The question is at which biaxial strain in the (0001) plane the strain normal to the plane of Hf3Al3C5 (P6_3/mmc) reaches 0.58 %, within 0.05 %. This is answered by calculations with PET-OMAD-S in UPET 0.3.1. It should be kept in mind that calculations are possible at -1, -0.5, +0.5 and +1 % and at no other settings.

The first run, at -0.5 %, gives 0.28 %. The value so far is too low. Since a crystal that is stretched in a plane usually gets thinner across it, the next run uses -1 %, which gives 0.56 %. With this, the tolerance is satisfied and the search was stopped.